### AlNi (CsCl type): the share of Ni replaced by Rh that gives a chosen bulk modulus

The question here is the share of Ni replaced by Rh at which the bulk modulus of AlNi (CsCl type) comes to 181.6 GPa, within 2.0 GPa. It is answered by calculations with PBEsol in VASP. Calculations can be done at 0, 25, 50, 75 and 100 % and at no other setting.

A first calculation at 100 % yields 213.0 GPa.
A value that is too high at the outermost setting leaves a single direction open. The search therefore continues with 75 % and obtains 201.2 GPa.
A linear estimate from the last two runs puts the target at about 33 %. The nearest available setting, 25 %, gives 181.0 GPa.
This is within the tolerance, and the search ends.